Which of 14 crystals that contain aluminium has a Young's modulus of 73.7 GPa, within 8.0 GPa? This is found by calculations with PBE in VASP, one candidate at a time. Values of formation energy from earlier calculations are available for all candidates. They are shown here.

| candidate | structure | formation energy (eV/atom) |
|---|---|---|
| Al6Cd4SO12 | I-43m | -2.34 |
| Al2GaSbAs2 | P3m1 | -0.30 |
| Al2AsP | P-4m2 | -0.55 |
| AlGa2In3N6 | P31m | -0.25 |
| AlSbO3 | cubic perovskite | -1.86 |
| AlGa2Sb3 | Imm2 | -0.16 |
| Al3PN2 | Imm2 | -0.95 |
| AlGa3SbP3 | Amm2 | -0.31 |
| AlGa4P5 | I-4m2 | -0.46 |
| Al2GaIn2P5 | Cm | -0.41 |
| TaAl12 | Im-3 | -0.06 |
| Sc2AlGaN4 | P-1 | -1.17 |
| AlIn3O6 | R3 | -1.88 |
| HfAl | P4/mmm | -0.35 |

The choice is guided by earlier results for crystals that contain aluminium. In these, a higher formation energy mostly went with a lower Young's modulus.

1. First, AlGa4P5 is calculated. The result is 124.3 GPa.
2. The value is too high. The next candidate, TaAl12, has a higher formation energy (-0.06 eV/atom). For it, 63.0 GPa is obtained.
3. A linear estimate points to a formation energy of about -0.13 eV/atom. Among the remaining crystals, AlGa2Sb3 is closest (-0.16 eV/atom). For it, 72.2 GPa is found.

The target of 73.7 GPa is met by this crystal. The search stops here.